Selection among crystals that contain calcium by Debye temperature

This search looks for a crystal with a Debye temperature of 218.29 K, within 10.00 K, among 11 crystals that contain calcium. Each candidate is calculated separately with PET-OMAD-S as implemented in UPET 0.3.1.

The candidates and their known mean atomic mass are listed below.

```
candidate      structure  mean atomic mass (u)
CaAuSb      half-Heusler                 119.6
SrCaRu4P4           Cmmm                  65.6
CaCdO2            P4/mmm                  46.1
CaZnW2O8              P2                  50.1
SrCa4S5             R-3m                  40.8
CaLiAlAg           F-43m                  45.5
CaRu2P2           I4/mmm                  60.8
CaGa                Cmcm                  54.9
CaPb              P4/mmm                 123.6
Ca2Mg4Bi3P          P3m1                  83.5
CaNi2P2           I4/mmm                  43.9
```

Within crystals that contain calcium, earlier results associate a higher mean atomic mass mostly with a lower Debye temperature, which guides the choice.

1. CaGa is calculated first. Its Debye temperature is 296.63 K.
2. The result is too high. The next candidate therefore has a higher mean atomic mass: SrCaRu4P4, at 65.6 u, which gives 403.69 K.
3. Against the rule of thumb, SrCaRu4P4 lies further from the target than the previous candidate. The mean atomic mass is therefore not the only factor, and the search goes on. Since the value exceeds the target, the search moves to a higher mean atomic mass and takes CaAuSb (119.6 u). Its result is 226.70 K.

With this result the target of 218.29 K is met within the tolerance, and the search among the crystals ends here.